# The formation energy across crystals of space group C222 and the search for a chosen value

The aim is to identify, among 13 crystals of space group C222, one with a formation energy of -1.2620 eV/atom within 0.1000 eV/atom, and to this end the candidates are calculated one at a time with SevenNet-l3i5 in SevenNet. Earlier calculations have already provided the volume per atom for every candidate, and these values are collected below.

```
candidate,volume per atom (Å³)
Ta3Si4Ge2,15.3
Ti2TaVSi8,13.9
TiTa2Si4Ge2,15.2
Zr2GeO6,23.1
ZrTiGe2O8,12.2
In2AuSn2,26.0
AlIn5Sb2As4,30.7
TiSn3O8,13.6
NbSi2O6,17.3
AlPd2Ge,15.7
NiCuSn8,24.0
GaInSb2,26.2
Ge2CO6,13.4
```

Among crystals of space group C222, a larger volume per atom has mostly gone together with a higher formation energy in earlier results, which provides a guide for the search.

For the first candidate, Ti2TaVSi8, the result is -0.5295 eV/atom. The result is too high, so a candidate with a smaller volume per atom is needed, and ZrTiGe2O8, at 12.2 Å³, gives -2.3044 eV/atom. A straight line through the last two results puts the target at a volume per atom of about 13.2 Å³. Among the remaining candidates, Ge2CO6 comes nearest, with 13.4 Å³, and it gives -1.2610 eV/atom. This crystal is therefore the one that was sought, and the search ends here.